A search over crystals of space group R-3m for a target minimum direct gap

We have 11 crystals of space group R-3m. We want one with a minimum direct gap of 3.37 eV, give or take 0.20 eV. Each candidate is calculated separately with rev-vdW-DF2 in VASP.

First, the known values. Earlier calculations give each candidate's volume per atom, as listed here.

| candidate | volume per atom (Å³) |
|---|---|
| Zn3CdCl8 | 22.1 |
| SnPbI4 | 41.7 |
| MgCl2 | 22.1 |
| GePbI2Br2 | 35.5 |
| GaSe | 25.0 |
| Bi4Te5Se | 33.8 |
| MgCN2 | 10.9 |
| Sb2TeSe2 | 28.8 |
| Pb3P2O8 | 13.6 |
| Tl2O | 23.3 |
| AlSiS | 21.5 |

Earlier results give us a hint for crystals of space group R-3m. Those with a larger volume per atom mostly have a smaller minimum direct gap. We let this guide the choice.

The first candidate is GaSe. Its minimum direct gap comes out at 0.54 eV. The value is below the target. Next comes a crystal with a smaller volume per atom: MgCN2, at 10.9 Å³. Its result is 4.56 eV. The last two results define a straight line. That line reaches the target near a volume per atom of 15.1 Å³. So we take Pb3P2O8, at 13.6 Å³, and get 3.49 eV. That result falls inside the tolerance. The search ends here with this crystal, after three runs.